We are looking among 13 crystals of space group Pmma for one with a Young's modulus of 48 GPa, give or take 9 GPa. Each candidate is calculated separately with MACE-MPA-0 in MACE 0.3.16.

Here is the volume per atom of each candidate, as found in earlier calculations.

| candidate | volume per atom (Å³) |
|---|---|
| ReWO6 | 14.0 |
| Ni2BC | 7.8 |
| MgCd | 21.5 |
| Ca2SO | 18.6 |
| NbVO4 | 18.7 |
| CaPbO2 | 17.1 |
| ZrAlFe4 | 13.6 |
| CuRh | 13.2 |
| CoPt | 13.5 |
| NbVN2 | 9.8 |
| FeCoNi2 | 11.2 |
| Y2MnCo2Ni | 15.8 |
| TiCu | 14.4 |

Earlier results for crystals of space group Pmma show that those with a larger volume per atom mostly have a lower Young's modulus. We use this to choose the next candidate. We start with NbVN2: 359 GPa. That is too high, so the next pick has a larger volume per atom: MgCd, at 21.5 Å³. It gives 43 GPa. The search stops with this crystal, since it is the one we were looking for.